Finding a match in maximum atomic spin moment among crystals that contain arsenic

Among 9 crystals that contain arsenic, I looked for one with a maximum atomic spin moment of 2.971 μB, give or take 0.090 μB. Each candidate was calculated separately with PBEsol in VASP. The structures themselves come from an earlier relaxation with PBE, not with the method used here. The table below lists the density of states near the Fermi level of each candidate, as known from earlier calculations.

| candidate | structure | DOS within 0.2 eV of the Fermi level (states/eV per atom) |
|---|---|---|
| Mn2As | P4/nmm | 0.54 |
| Mn2SbAs | P-6m2 | 0.59 |
| CeAsS | P4/nmm | 1.80 |
| NbMnAs2 | P-3m1 | 0.77 |
| MnCoAs2 | Pmn2_1 | 0.86 |
| TiInAs2 | P3m1 | 0.72 |
| Mn2AlAs | P2_1 | 0.61 |
| NaFe2As2 | I4/mmm | 0.78 |
| YMnAs2 | P4/nmm | 0.44 |

Looking at earlier results for crystals that contain arsenic, those with a higher density of states near the Fermi level tend to have a smaller maximum atomic spin moment. I used that to pick candidates. First up: Mn2AlAs, with a maximum atomic spin moment of 2.175 μB. That's too low, so next is a crystal with a lower density of states near the Fermi level: Mn2As, at 0.54 states/eV per atom. It gives 3.025 μB. This crystal fits 2.971 μB, which means the search is over after two runs.